The strain along [010] under uniaxial stress is sought at which SiGe15 (Pm) has a volume per atom of 22.563 Å³, with a tolerance of 0.030 Å³. Calculations with PBEsol in GPAW 26.7.0 decide the question. Runs can be performed at -4.5, -3, -1.5 and 0 %, and at no other setting.

Starting at 0 %, the result is 22.739 Å³.
The setting -1.5 % is chosen next, since the value so far is too high and stretching a crystal usually gives it more volume. The calculation at -1.5 % gives 22.553 Å³.
The result lies within the tolerance, so the search ends here.
Linear interpolation between the runs places the exact value of 22.563 Å³ at about -1.42 %.